Determination of the pressure giving a set volume per atom for Cs2CuAsBr6 (P4/mmm)

For Cs2CuAsBr6 (P4/mmm), which pressure gives a volume per atom of 27.1 Å³ within 0.3 Å³? Calculations with PBEsol in CP2K decide. Restriction: the setting is limited to 0, 1.5, 3 and 6 GPa.

The first run is at 0 GPa and gives 30.2 Å³. The value so far is too high. Since pressure lowers the volume per atom, the next setting is 3 GPa, on the side this indicates. It gives 28.0 Å³. The last step went the right way but not far enough, so 6 GPa, further on, is next. It gives 26.4 Å³. Search ended without a match. Adjacent settings 3 GPa and 6 GPa bracket 27.1 Å³, yet neither is within the tolerance. The nearer result is that of 6 GPa, 26.4 Å³. By linear interpolation, the target would be reached at about 4.7 GPa.